Finding the share of Al replaced by In that sets the volume per atom of Sc5Al3N8 (Cmm2)

We look for the share of Al replaced by In that brings the volume per atom of Sc5Al3N8 (Cmm2) to 11.2 Å³. A deviation of 0.1 Å³ is allowed. The method is PBEsol, in VASP 6.6.1. Runs are possible only at 0, 33.3, 66.7 and 100 %.

At 33.3 %, the first run gives 10.7 Å³.
This is below the target. With only one run, the direction is unclear. So we also run at 100 %. The result is 11.7 Å³.
The last two runs give a straight line. It reaches the target at about 67 %. We run at 66.7 %, the nearest setting, and get 11.2 Å³.
This meets the target 11.2 Å³. No further runs are needed.

Here are all the runs, in the order in which they were made.

| share replaced (%) | volume per atom (Å³) |
|---|---|
| 33.3 | 10.7 |
| 100 | 11.7 |
| 66.7 | 11.2 |